**Share of O replaced by N as a control on the lattice parameter b of TiIrO4 (Cmmm)**

For TiIrO4 (Cmmm), we search for the share of O replaced by N that yields a lattice parameter b of 6.4496 Å within 0.0030 Å, running PBEsol calculations in the unnamed plane-wave code. We restrict the runs to 0, 3.12, 6.25 and 12.5 %, and no intermediate settings are computed.

The search starts at 3.12 %, where the result is 6.4569 Å. This is too high, and a single run does not show which way to go, so a second run follows at 12.5 %. It gives 6.5177 Å. Going the wrong way with the last step, we try 0 % on the other side instead and find 6.4415 Å. The target of 6.4496 Å falls between the results for 0 % and 3.12 %, and no setting lies between these two. Neither result is within the tolerance. The best available choice is 3.12 %, with 6.4569 Å, while a straight line between the two results reaches the target at about 1.6 %.